**Finding the biaxial strain in the plane normal to [001] that gives CsPbBr3 (cubic perovskite) a chosen band gap**

The question is at which biaxial strain in the plane normal to [001] the band gap of CsPbBr3 (cubic perovskite) reaches 1.46 eV, within 0.01 eV. Calculations with PBEsol in the unnamed plane-wave code answer it. Runs are available only at 0, +0.6, +1.2, +1.8, +2.4 and +3 %.

A first run is made at 0 %. The result is 1.43 eV. The opening run used the extreme setting at one end. Its result was too low. So the search moves inward to +1.8 %. This gives 1.50 eV. A straight line through the last two runs reaches the target at about +0.77 %. The nearest setting available is +0.6 %. It gives 1.46 eV. The result is close enough to the target. The search took three runs.